Using PBEsol in SIESTA, I looked for the biaxial strain in the (100) plane at which the volume per atom of Ni2SiGe (P2_1/m) equals 12.398 Å³ to within 0.020 Å³. The settings available to me were limited to -1.6, -0.8, 0, +0.8 and +1.6 %.

The first calculation, at +1.6 %, comes out at 12.782 Å³.

So far the value was too high. It is well established that stretching a crystal usually gives it more volume, so the next setting to try was +0.8 %, and it gave 12.676 Å³.

The linear estimate from the last two runs is about -1.30 %. The nearest setting I can use is -1.6 %, which gives 12.410 Å³.

This is within the tolerance, so the search is over.

Here is the full record of those runs, in the order they were made.

| strain (%) | volume per atom (Å³) |
|---|---|
| 1.6 | 12.782 |
| 0.8 | 12.676 |
| -1.6 | 12.410 |